Which of 13 crystals that contain gallium has a minimum direct gap of 3.9 eV, within 0.1 eV? The minimum direct gap is calculated with PBE+D3(BJ) in VASP, one candidate at a time.

For each candidate, the volume per atom from earlier calculations is given in the table below.

| candidate | structure | volume per atom (Å³) |
|---|---|---|
| Ga2TeSe | P-6m2 | 27.23 |
| GaInSeS | P-3m1 | 25.23 |
| AlGaSbAs | P3m1 | 25.71 |
| MgAlGaS4 | R3m | 19.87 |
| AlGaBN3 | P6_3mc | 13.38 |
| ZnGa2S4 | I-42m | 20.34 |
| Ga3InSe4 | Cm | 25.68 |
| TaGaCl8 | P2 | 27.83 |
| GaB5PN5 | Amm2 | 10.60 |
| AlGa2B3N6 | P-6 | 11.86 |
| AlGa4In3Te8 | P3m1 | 31.82 |
| AlGaO3 | R3c | 9.21 |
| GaTlSeS | P3m1 | 26.03 |

In earlier results for crystals that contain gallium, the volume per atom and the minimum direct gap mostly change in opposite directions: a larger volume per atom is accompanied by a smaller minimum direct gap. The choice of candidates follows this trend.

1. A first calculation is made for GaTlSeS, giving 0.2 eV.
2. As the value lies below the target, AlGaO3 is selected, having a smaller volume per atom of 9.21 Å³. It gives 3.9 eV.

This is the crystal that was sought, and the search ends after two runs.